### Finding the biaxial strain in the (0001) plane that gives ZrB2 (P6/mmm) the wanted mean nearest-neighbour distance

Goal: find the biaxial strain in the (0001) plane that brings the mean nearest-neighbour distance of ZrB2 (P6/mmm) to 2.017 Å within 0.002 Å, using PET-MAD-S 1.6 calculations in UPET 0.3.1. Runs are available only at -3.6, -2.4, -1.2 and 0 %.

Starting point: 0 %, with a result of 2.066 Å. The value so far is too high. Since stretching a crystal usually moves its atoms apart, I moved to −1.2 %, which gave 2.050 Å. A linear estimate from the last two points puts the target near −3.7 %. I ran the closest setting, −3.6 %, and got 2.017 Å. That is within tolerance, so I stopped there.